## The ionisation energy across films that contain cadmium and the search for a target value

The question: which of 16 films that contain cadmium has an ionisation energy of 5.93 eV, within 0.03 eV? The ionisation energy is calculated with r2SCAN in VASP 6.6.1, one candidate at a time. Structure relaxation was done separately, with PBE.

The following table lists the band gap of the candidates. All values come from earlier calculations.

```
candidate             crystal structure                     film  band gap (eV)
Cd3Hg2Te4Se(100)                  I-4m2                    9.3 Å            1.2
Cd5Te3S2(110)                         –   12 Å, S at the surface            1.2
CdTe(110)                   zinc blende                   11.7 Å            1.7
Cd2HgSeS2(11-20)                   P3m1                    6.4 Å            1.6
CdS(10-10)                     wurtzite                   10.9 Å            1.8
MgCdO2(110)                      P4/mmm                   11.5 Å            0.9
Cd5Te4S(11-20)                      R3m                    9.2 Å            1.8
Cd3SeS2(11-20)                     P3m1                    8.5 Å            1.9
CdSe(10-10)                    wurtzite                    3.8 Å            2.1
ZnCdSeS(11-20)                     P3m1                    4.1 Å            2.9
MgCd2Te3(11-20)                    P3m1                    9.3 Å            2.1
HgCdSe2(11-20)                     P3m1                    4.4 Å            2.0
CdPdO2(110)                        Pmna                    7.0 Å            0.6
SrCdGeTe4(100)                        –  13 Å, Te at the surface            0.8
Zn4CdSe5(11-20)                     R3m                    4.1 Å            2.7
Sr3Cd3Ge3Te8Se4(100)                  –  13 Å, Se at the surface            1.0
```

For films that contain cadmium, band gap and ionisation energy tend to rise together. A larger band gap mostly means a higher ionisation energy. This trend steers the search. The search begins with CdS(10-10), which gives 6.21 eV. Above the target, so we move to a smaller band gap. Cd3Hg2Te4Se(100) (1.2 eV) yields 5.41 eV. The linear estimate from the last two results is a band gap of about 1.6 eV. Among the remaining candidates, Cd2HgSeS2(11-20) is nearest, with 1.6 eV. The result is 5.92 eV. That crystal meets the target of 5.93 eV. The search ends after three runs.